Goal: find the biaxial strain in the (001) plane that gives Al2In4As3P3 (Pmm2) a volume per atom of 25.67 Å³, to within 0.04 Å³. Method: PBE in CP2K 2026.2. The setting is limited to a fixed set. It can take -3, -2, -1 and 0 %, and nothing in between.

First run: 0 %. Result: 25.94 Å³.

So far the value is too high. Physics helps here: stretching a crystal usually gives it more volume. The next run therefore uses −1 % and gives 25.68 Å³. This meets the target of 25.67 Å³. The search took two runs.